**Crystals of space group C2/m: finding a match for a target band gap**

Which of these 16 crystals of space group C2/m has a band gap of 2.388 eV, within 0.100 eV? We find out by calculating band gap for one candidate after another with SCAN in VASP. The geometries come from an earlier relaxation with PBEsol.

We start from the mean atomic mass of each candidate, which is already known:

```
candidate   mean atomic mass (u)
SiGeSn                        73
BiSb6                        134
Nb6C5                         56
CdCu2SnO4                     53
YAl2InN4                      39
CdSnO3                        56
Hf3VO8                        60
ZrMo5N6                       55
Si3SnO8                       28
Ge2SeS                        64
TiFeBi2O6                     62
Sc3InN4                       38
HfTi3O8                       38
Sc5InN6                       35
LaTaPb2O6                     83
TiMnSi2Pb2                    96
```

In crystals of space group C2/m, the trend from earlier results is that the band gap is mostly smaller where the mean atomic mass is higher. We'll let that guide the choice. Our first calculation is for SiGeSn, and it gives 0.000 eV. This is too low. A crystal with a lower mean atomic mass is next. This is Si3SnO8, with a mean atomic mass of 28 u. It gives 4.091 eV. A linear estimate from the last two runs points to a mean atomic mass of around 47 u. So next is CdCu2SnO4, at 53 u, and the result is 0.405 eV. A straight line through the last two results puts the target at a mean atomic mass of about 40 u. The closest remaining candidate is YAl2InN4, at 39 u, and it gives 2.418 eV. This one meets the target of 2.388 eV within the tolerance, which makes it the crystal we were after.